## The mean nearest-neighbour distance of Fe3SiSn (R3m) as a function of biaxial strain in the (0001) plane

At which biaxial strain in the (0001) plane does the mean nearest-neighbour distance of Fe3SiSn (R3m) come to 2.471 Å, within 0.001 Å? We answer this with PET-OMat-S calculations in UPET. Calculations are available only at -1, 0, +1 and +2 %.

We begin at 0 %, which gives 2.476 Å.

It is known that stretching a crystal usually moves its atoms apart. As the result was too high, the search moved to -1 % and obtained 2.471 Å.

This value falls within the tolerance, and no further runs are needed.